Here the task is to find, among 12 crystals that contain phosphorus, a crystal with a minimum direct gap of 0.177 eV, within 0.040 eV. The minimum direct gap is calculated in SIESTA 5.4.2 with PBEsol+D3(BJ), candidate by candidate. Relaxation of the crystal structures had been done with PBEsol before the present calculations. For all candidates, the mean atomic mass is known beforehand. It is listed below.

| candidate | mean atomic mass (u) |
|---|---|
| Ga4SbAs2P3 (Cm) | 64 |
| Al2Ga2AsP3 (Pm) | 45 |
| Al2GaSbP2 (I-4m2) | 51 |
| Ga3As2P (Pmm2) | 65 |
| Al2GaAsP2 (I-4m2) | 43 |
| Ga3As2P (Pmn2_1) | 65 |
| AlIn4P5 (Cm) | 64 |
| In5As2P3 (R3m) | 82 |
| Al3Ga5As4P4 (R3m) | 53 |
| Al3AsPN (Imm2) | 33 |
| Ga2AsP (R3m) | 61 |
| Ga3SbAsP (Imm2) | 73 |

Earlier results for crystals that contain phosphorus show that those with a higher mean atomic mass mostly have a smaller minimum direct gap. This relation guides the choice among the candidates.

The calculation for the first candidate, Ga3As2P (Pmm2), yields 0.885 eV.

Too high a result calls for a higher mean atomic mass. The choice falls on In5As2P3, whose mean atomic mass is 82 u, and it gives 0.153 eV.

This crystal is therefore the one sought, and the search ends.